The aim is to find the biaxial strain in the (0001) plane giving Zr3Ge3N8 (R3) a minimum direct gap of 1.199 eV, accurate to 0.006 eV. Each run is a PBE calculation in VASP 6.6.1. The runs are restricted to 0, +0.8, +1.6 and +2.4 %. No other settings can be used.

We start at +0.8 %, which gives 1.244 eV. This is above the target. With only one point, the direction is not yet clear, so we try 0 % next, which gives 1.279 eV.

A linear estimate from the last two runs gives about +1.83 %. The nearest setting we can use is +1.6 %, and it yields 1.196 eV. The result lies within the tolerance, which ends the search after three runs.